The question was which share of B replaced by Al brings the band gap of BN (P-6m2) to 3.073 eV, give or take 0.030 eV. I answered it with rev-vdW-DF2 runs in VASP. We can only run it at 0, 33.3, 50, 83.3 and 100 %.

At 100 %, the result was 1.792 eV. Since the first setting sits at the edge of the range and fell short, only one direction is open. I ran 50 % next. The result is 3.078 eV. This lies within the tolerance of the target. The search took two runs.